The aim was to find which of 10 crystals of space group R32 had a density of states near the Fermi level of 0.856 states/eV per atom, within 0.020 states/eV per atom. The density of states near the Fermi level was calculated with PBE in GPAW 26.7.0 for one candidate at a time.

For each candidate, the volume per atom obtained in earlier calculations is listed in the table that follows.

```
candidate  volume per atom (Å³)
CrFeO3                     10.0
Zn5Pb                      19.5
Ni3S2                      13.5
CaHfRu2O6                  11.2
IrRu5                      13.8
Zn5Sn                      18.5
LaCo2BO6                   10.6
Zn5Ge                      17.0
Au5Bi                      20.2
VCrO3                      10.1
```

Earlier results for crystals of space group R32 showed that those with a larger volume per atom mostly had a lower density of states near the Fermi level, and this guided the choice of candidates. VCrO3 was calculated first, and its density of states near the Fermi level was found to be 0.638 states/eV per atom. The value lay below the target, so the search moved to a smaller volume per atom. For CrFeO3, with 10.0 Å³, the calculation gave 0.848 states/eV per atom. With this result the search was complete, as the crystal met the target.